### Finding the thickness of a film with (001) faces that gives CaSi (Cmcm) a chosen surface energy

Calculations with PBE in Quantum ESPRESSO 7.5 seek the thickness of a film with (001) faces at which the surface energy of CaSi (Cmcm) equals 0.758 J/m², within 0.005 J/m². Runs can be made at 3.9, 7.8, 11.7 and 15.6 Å only.

The search starts at 7.8 Å. This gives 0.819 J/m². The value is too high. With only one run, the direction is unclear. A run at 11.7 Å gives 0.758 J/m². This is close enough to the target. The search took two runs in all.